Which of 11 crystals of space group I4/mmm has a mean nearest-neighbour distance of 2.9334 Å, within 0.0200 Å? The mean nearest-neighbour distance is calculated for one candidate at a time, with PBEsol in VASP.

Each candidate's mean atomic mass is known in advance:

| candidate | mean atomic mass (u) |
|---|---|
| Li3In | 33.9 |
| In2CdAg5 | 110.2 |
| Ti4CN2 | 33.1 |
| CeAl4 | 49.6 |
| BaSe2 | 98.4 |
| Ba2Fe2Se2OF2 | 66.5 |
| Co2Cu2Ru | 69.2 |
| Zr2TaP3 | 76.1 |
| In2TeS2 | 84.3 |
| CoPd2Si6 | 48.9 |
| AlIn3 | 92.9 |

For crystals of space group I4/mmm, earlier results link mean atomic mass and mean nearest-neighbour distance. A higher mean atomic mass mostly means a larger mean nearest-neighbour distance. The next candidate is chosen on that basis. Zr2TaP3 is calculated first. It gives 2.5535 Å. The result is below the target. In2CdAg5 has a higher mean atomic mass (110.2 u) and is tried next. It gives 2.9312 Å. The target was 2.9334 Å. This crystal meets it. No further candidates are needed.